Selection by change in volume per atom from point defects in crystals that contain selenium

For 11 point defects in crystals that contain selenium I look for a change in volume per atom of 1.2 %, allowing 0.1 %. The change in volume per atom is calculated in SevenNet with SevenNet-0, one candidate after another. The following table collects the distances to the site's neighbours of the candidates, taken from earlier calculations.

```
candidate  crystal structure                      defect  mean distance to neighbours (Å)
MgZnSeS                 P3m1                      25% Fe                             2.45
Mg5Te3Se2               R-3m  Hg-doped, cell of 30 atoms                             3.00
Zn6SeS5                 P3m1  As-doped, cell of 48 atoms                             2.40
BeCdTeSe                P3m1  Br-doped, cell of 36 atoms                             2.83
VCu3Se4                P-43m  Zn-doped, cell of 32 atoms                             2.49
Pb2SeS                  R-3m   I-doped, cell of 28 atoms                             3.34
Pb4Te2SeS               Fmmm                      25% Cl                             3.28
NiAsSe                 P2_13  Ge-doped, cell of 24 atoms                             2.46
MgPbSeS                  R3m                      25% Cl                             2.99
Zn5SeS4                  R3m  Al-doped, cell of 30 atoms                             2.33
Zn2SeS                  P3m1                     8.33% P                             2.33
```

Earlier results for point defects in crystals that contain selenium show that those with a larger distance to the site's neighbours mostly have a larger change in volume per atom, and I use this to guide the choice.

1. For Zn-doped VCu3Se4, the first candidate, the result is 0.9 %.
2. Too low. I therefore pick Br-doped BeCdTeSe, whose distance to the site's neighbours is larger at 2.83 Å, and obtain 0.7 %.
3. The result for Br-doped BeCdTeSe moved away from the target, against the rule of thumb, so distance to the site's neighbours is not all that counts. I continue the search. Since the result lies below the target, I choose a candidate with a larger distance to the site's neighbours. It is MgPbSeS with 25% Cl (2.99 Å), and the result is -0.4 %.
4. This goes against the rule: MgPbSeS with 25% Cl lies further from the target than before. So distance to the site's neighbours alone does not settle the matter, and I continue. To bring the value up I take I-doped Pb2SeS, whose distance to the site's neighbours of 3.34 Å is larger. It yields 2.4 %.
5. Drawing a straight line through the two latest results, I expect the target at a distance to the site's neighbours of roughly 3.19 Å. Among those left, Pb4Te2SeS with 25% Cl, at 3.28 Å, is nearest, and I obtain 1.2 %.

The search is complete after five runs, since this is the crystal sought.